Transverse strain of InWO3 (cubic perovskite) as a function of strain along [001] under uniaxial stress

InWO3 (cubic perovskite): the strain along [001] under uniaxial stress that gives a transverse strain of 0.36 % within 0.04 % is sought. Each run uses PBEsol in the unnamed plane-wave code. We can compute at -1.5, -0.75, +0.75 and +1.5 %, and at no setting in between.

The first calculation, at +1.5 %, returns −0.35 %. Current result: too low. Because a crystal that is stretched in one direction usually shrinks across it, −0.75 % is the setting to try next. The run gives 0.19 %.

Drawing a line through the last two results gives about −1.46 %. At −1.5 % the result is 0.38 %. This is within tolerance of the target, so the search ends.